The pressure that brings the band gap of AlIn3As3P (Pm) to 0.533 eV ± 0.020 eV is sought, using AM05 in ABINIT. Geometries come from an earlier relaxation with PBE. Permitted settings for the runs are 0, 1.5, 3, 4.5 and 6 GPa. Intermediate values are not available.

Run 1 is at 0 GPa: 0.167 eV. The opening run at the end of the available range fell short of the target. With one side excluded, 1.5 GPa is tried next. It gives 0.301 eV. From a straight line through the last two points, the target lies near 4.1 GPa. At 4.5 GPa, the nearest setting, the result is 0.534 eV. With this result inside the tolerance, the search ends. It took three runs.